We want the volume per atom of Na3AgS2 (Ibam) to come to 23.602 Å³, within 0.020 Å³, and ask which biaxial strain in the (001) plane achieves this. The answer comes from SevenNet-l3i5 calculations in SevenNet 0.13.0. The choice is restricted to -0.5, 0, +0.5 and +1 %, since these are the only settings at which a run can be made.

Starting at 0 %, we find 23.730 Å³.

So far the value is too high. Physics gives a clear hint here: stretching a crystal usually gives it more volume. Following that hint, we move to -0.5 % and obtain 23.602 Å³.

This result lies within the tolerance, which completes the search.